NiPS3 (C2/m): the biaxial strain in the (001) plane required for a specified maximum zone-centre phonon frequency without LO shift

To locate the biaxial strain in the (001) plane giving a maximum zone-centre phonon frequency without LO shift of 538.15 cm⁻¹ (within 0.80 cm⁻¹) for NiPS3 (C2/m), a series of rVV10 calculations was run in the unnamed plane-wave code. The grid of settings comprised -0.75, 0, +0.75 and +1.5 % only.

The search began at +0.75 %, where the value was 522.08 cm⁻¹. The value was too low. To establish which way to proceed, a second run was carried out at 0 %, with the result 530.01 cm⁻¹. A linear estimate from the last two runs placed the target near −0.77 %, so the next run was made at −0.75 %, the closest available setting. It gave 537.86 cm⁻¹. This was within the tolerance, and the search ended.